Calculations with PET-MAD-S 1.6 in UPET were used to find the pressure at which the mean nearest-neighbour distance of GaAlP2 (P-4m2) is 2.365 Å, within 0.002 Å. The setting can only take the values 0, 1.5, 3 and 4.5 GPa.

The initial calculation at 1.5 GPa gives 2.351 Å.

Current result: too low. Pressure usually brings the atoms closer together, so the correction points one way, and 0 GPa is the next run. It gives 2.365 Å.

That is close enough to 2.365 Å to be within the tolerance, so no further runs are needed.